We looked for a surface energy of 1.562 J/m², within 0.060 J/m², among 17 films with (11-20) faces. One candidate at a time was calculated with MACE-MPA-0+D3(BJ) in MACE.

The mean nearest-neighbour distance of each candidate is known from earlier calculations and is listed below.

<table>
<tr><th>candidate</th><th>crystal structure</th><th>film</th><th>mean nearest-neighbour distance (Å)</th></tr>
<tr><td>Ga4InP5(11-20)</td><td>R3m</td><td>7.8 Å</td><td>2.3522</td></tr>
<tr><td>MgZnCdO3(11-20)</td><td>P3m1</td><td>5.0 Å</td><td>1.9576</td></tr>
<tr><td>LiTaO3(11-20)</td><td>R3c</td><td>7.8 Å</td><td>1.9072</td></tr>
<tr><td>MgZn3O4(11-20)</td><td>P3m1</td><td>8.1 Å</td><td>1.9435</td></tr>
<tr><td>GaAlSb2(11-20)</td><td>R3m</td><td>6.6 Å</td><td>2.6309</td></tr>
<tr><td>CsNiCl3(11-20)</td><td>P6_3/mmc</td><td>14.2 Å</td><td>2.6074</td></tr>
<tr><td>InSb(11-20)</td><td>wurtzite</td><td>4.7 Å</td><td>2.8080</td></tr>
<tr><td>MgHgTeSe(11-20)</td><td>R3m</td><td>13.5 Å</td><td>2.6597</td></tr>
<tr><td>YScInN3(11-20)</td><td>P3m1</td><td>10.0 Å</td><td>2.1928</td></tr>
<tr><td>Al2InP2N(11-20)</td><td>P3m1</td><td>3.7 Å</td><td>2.1160</td></tr>
<tr><td>Cd2PCl(11-20)</td><td>P3m1</td><td>8.6 Å</td><td>2.5306</td></tr>
<tr><td>Al2GaSb3(11-20)</td><td>P3m1</td><td>6.6 Å</td><td>2.6348</td></tr>
<tr><td>HfSiC2(11-20)</td><td>R3m</td><td>8.3 Å</td><td>1.9263</td></tr>
<tr><td>InAs(11-20)</td><td>wurtzite</td><td>4.4 Å</td><td>2.6042</td></tr>
<tr><td>ScAlGaN3(11-20)</td><td>P3m1</td><td>4.8 Å</td><td>1.8861</td></tr>
<tr><td>ZnTe(11-20)</td><td>wurtzite</td><td>4.3 Å</td><td>2.6077</td></tr>
<tr><td>ZnS(11-20)</td><td>R3m</td><td>5.8 Å</td><td>2.2884</td></tr>
</table>

Among films with (11-20) faces, a larger mean nearest-neighbour distance mostly goes with a lower surface energy, according to earlier results. We use this to guide the search.

1. The first calculation, for MgZnCdO3(11-20), gave 1.201 J/m².
2. To raise the result, the next candidate needed a smaller mean nearest-neighbour distance. ScAlGaN3(11-20), with 1.8861 Å, gave 1.893 J/m².
3. A linear estimate based on the last two results points to a mean nearest-neighbour distance of about 1.9203 Å. The next candidate was therefore HfSiC2(11-20), at 1.9263 Å, which gave 1.327 J/m².
4. With the result below the target, we turned to LiTaO3(11-20), whose mean nearest-neighbour distance of 1.9072 Å is smaller. It yielded 1.590 J/m².

It is therefore the crystal that was looked for. The search required four runs.